Problem: which of 16 crystals that contain calcium has an electronic permittivity of 3.768, within 0.100? The electronic permittivity is calculated with PBE in VASP 6.6.1, one candidate at a time. The following table lists the minimum direct gap of each candidate, known from earlier calculations.

```
candidate    structure  minimum direct gap (eV)
CaMgAsI           Pmm2                      1.3
CaClF         P6_3/mmc                      5.5
Ca4As2O         I4/mmm                      1.4
SrCaTi2O6         I4mm                      2.0
CaLa2TiO6          R-3                      3.3
CaMgS2            R-3m                      3.5
CaSiO3            R-3c                      3.8
BaCaZr2O6         Imm2                      3.7
CaZn6CdS8        P-42m                      1.9
CaS        zinc blende                      3.8
CaTi2PbO6         Pmm2                      2.9
CaHClO          P6_3mc                      5.3
Ca2PbO4           Pbam                      1.7
CaTi2PbO6         I4mm                      2.3
Ca2SiO4         I4/mmm                      5.1
Ca2ZrHfO6          R3m                      3.7
```

The choice is guided by earlier results for crystals that contain calcium: in these, a larger minimum direct gap mostly comes with a lower electronic permittivity.

CaTi2PbO6 (Pmm2) is calculated first and gives 5.302. Since the value exceeds the target, we move to a larger minimum direct gap and take Ca2SiO4, whose minimum direct gap is 5.1 eV. The result is 3.751. With 3.751, Ca2SiO4 fulfils the condition after two runs.